# How to search crystals of space group Cm for a target volume per atom

Here we search among 12 crystals of space group Cm for a volume per atom of 28.424 Å³. A result within 0.600 Å³ counts as a match. We calculate the candidates one after another with PBEsol+D3 in SIESTA. The table below lists the mean atomic mass of each candidate, which is already known:

| candidate | mean atomic mass (u) |
|---|---|
| CdHg2Se3 | 125 |
| Al2PN | 25 |
| CdHg2Te3 | 149 |
| In3AsP2 | 80 |
| Ga4SeS3 | 57 |
| CdHg2S3 | 102 |
| Ga6SbAs2P3 | 65 |
| Cs2RbKS6 | 58 |
| Ga4InAs4P | 72 |
| AlGa2In3N6 | 50 |
| Ga2PN | 46 |
| AlIn4BiP4 | 82 |

Let us use what is already known about crystals of space group Cm. For these crystals, earlier results show that a higher mean atomic mass mostly comes with a larger volume per atom, and this helps us decide which candidate to try.

We begin the search with Al2PN. The result is 14.720 Å³. Too low, so next comes CdHg2S3 with a higher mean atomic mass of 102 u, giving 24.634 Å³. A linear estimate from the last two results suggests a mean atomic mass of about 131 u. Among the crystals still left, CdHg2Se3 is nearest, at 125 u. Its result is 28.062 Å³. This matches the target of 28.424 Å³, so this crystal is the one we were looking for. The search took three runs.